**Which strain along [100] under uniaxial stress gives CoNi2PtSi4 (Pm) the wanted density**

For CoNi2PtSi4 (Pm), the strain along [100] under uniaxial stress is varied until the density comes within 0.005 g/cm³ of 7.999 g/cm³. All runs use r2SCAN in VASP. No setting other than -2, -1, 0, +1 and +2 % is open for a run.

The first calculation is done at +1 %. It gives 7.949 g/cm³.

The value so far is too low. It is known that stretching a crystal usually lowers its density. The next setting is therefore 0 %. It gives 7.969 g/cm³.

The last step went the right way but not far enough. The next run is at −2 %, further on. It gives 8.030 g/cm³.

By a straight line through the last two results, the target lies at about −1.0 %. −1 % is the nearest setting that can be used. It gives 7.998 g/cm³.

This is within the tolerance of the target. The search ends.

Each run from the text above appears in the following table. Rows follow the order of the runs.

```
strain (%)	density (g/cm³)
1	7.949
0	7.969
-2	8.030
-1	7.998
```